At which share of Br replaced by I does the mean nearest-neighbour distance of CsPbBr3 (cubic perovskite) reach 3.280 Å, within 0.009 Å? Calculations with PBE in CP2K answer this. We can run the calculation at 0, 16.7, 66.7, 83.3 and 100 % only.

The first run is at 0 %. It gives 3.263 Å.

The first value was too low, and it came from an end setting. Only one direction is open. The next run uses 66.7 % and gives 3.371 Å.

Draw a straight line through the last two results. It meets the target near 10 %. So the next run is at 16.7 %, which gives 3.285 Å.

This is within the tolerance. The search ends.